# Si5SnC6 (C2): setting the change in volume per atom by way of the pressure

For Si5SnC6 (C2), where does the change in volume per atom hit -2.467 %, to within 0.300 %, as we vary the pressure? We find out with GFN1-xTB in tblite 0.8.0. Keep in mind, though, that runs are possible at 5, 10, 15 and 20 GPa and nowhere in between.

The first run is at 10 GPa, and it comes out at -4.520 %.

That is too low, and from a single run we can't tell which way to move, so the second run goes at 5 GPa. It gives -2.401 %. This lands close enough to -2.467 %, so we are done after two runs.